### On finding a specified density among crystals that contain copper

One of 13 crystals that contain copper is to be identified whose density comes to 14.2 g/cm³, within 0.3 g/cm³. The candidates are calculated in turn with SCAN in VASP 6.6.1. The table below gives the known mean atomic mass of every candidate.

| candidate | structure | mean atomic mass (u) |
|---|---|---|
| Cu2O | Pn-3m | 47.7 |
| Cu3AgPt2 | P3m1 | 114.8 |
| CuPt | NiAs type | 129.3 |
| CoCu2 | fluorite | 62.0 |
| Li2CuSb | Heusler | 49.8 |
| AlCuRh | Fmmm | 64.5 |
| TiCu | P4/nmm | 55.7 |
| CuRh2 | I4/mmm | 89.8 |
| CoNiCu | I4mm | 60.4 |
| Cu3Au | Cu3Au type | 96.9 |
| Al2CuAgTe4 | I-42m | 92.0 |
| Ba2CuO3 | Immm | 64.4 |
| NiCuRh | I4mm | 75.0 |

The selection relies on a trend found earlier for crystals that contain copper: a higher mean atomic mass mostly accompanies a higher density.

1. The first calculation, for CuRh2, yields a density of 11.5 g/cm³.
2. Being below the target, the result points to a crystal with a higher mean atomic mass. For Cu3AgPt2, with 114.8 u, the calculation gives 14.1 g/cm³.

At 14.1 g/cm³, the value for Cu3AgPt2 lies within the tolerance, which concludes the search after two runs.